Suppose we need the mean nearest-neighbour distance of Ga2In6Te3Se5 (Pm) to be 2.497 Å, to within 0.001 Å. At which share of In replaced by Al does that happen? Calculations with r2SCAN+D3(BJ) in VASP can tell us. Keep in mind that runs can only be done at the following settings: 0, 16.7, 66.7, 83.3 and 100 %.

Starting at 0 %, the result is 2.633 Å. With the first run at the end of the range and its value too high, the settings on one side are all that is left. The run with 66.7 % gives 2.506 Å. Since the last step helped but did not go far enough, we continue to 100 %, which yields 2.498 Å. We are now within the tolerance, which ends the search after three runs.

All of the runs discussed so far are collected in the following table, from first to last.

| share replaced (%) | mean nearest-neighbour distance (Å) |
|---|---|
| 0 | 2.633 |
| 66.7 | 2.506 |
| 100 | 2.498 |